**Finding the biaxial strain in the (001) plane that gives LuCo2 (cubic Laves) the wanted volume per atom**

Question: which biaxial strain in the (001) plane brings the volume per atom of LuCo2 (cubic Laves) to 15.02 Å³, within 0.01 Å³? We use MACE-MPA-0 calculations in MACE 0.3.16 to find out. Pick the setting from this list: -1.6, -0.8, 0, +0.8 and +1.6 %. Other values cannot be run.

First we calculate at 0 %. This gives 14.86 Å³.

So far the result is too low. We use a known fact here: stretching a crystal usually gives it more volume. This points to +1.6 %, which gives 15.02 Å³. This is within the tolerance, so the search ends.